Finding a crystal with a chosen mean nearest-neighbour distance among crystals of three elements

Calculations with RPBE in VASP are used to find, among 11 crystals of three elements, one whose mean nearest-neighbour distance is 2.0135 Å within 0.0300 Å. Candidates are taken one at a time.

The table below gives the known mean atomic mass of each candidate.

```
candidate	structure	mean atomic mass (u)
HfWTe8	P422	138
Al4As3P	Pmm2	45
LaFe2P2	I4/mmm	63
Al5InN6	P31m	28
YTaO4	C2/c	56
Ni4Si3Ge	R3	49
Al5InAs6	P31m	58
AlInAs2	R3m	73
PtIrSi2	P4/mmm	111
NaLaO2	I4_1/amd	48
AlNiCu2	F-43m	53
```

In earlier results for crystals of three elements, a larger mean nearest-neighbour distance was mostly found where the mean atomic mass was higher. This relation, limited to crystals of three elements, is used to select candidates. Beginning with PtIrSi2, the result is 2.6368 Å. This is too high, so the next candidate has a lower mean atomic mass: Al4As3P, with 45 u. It gives 2.4523 Å. Since the result exceeds the target, Al5InN6 is chosen next for its lower mean atomic mass of 28 u. Its value is 1.9304 Å. The search ends here without a result. By the rule applied and the data gathered, the mean atomic mass of the wanted crystal ought to lie between 28 u and 45 u. No remaining candidate has a value in this window. The closest approach was 1.9304 Å, for Al5InN6.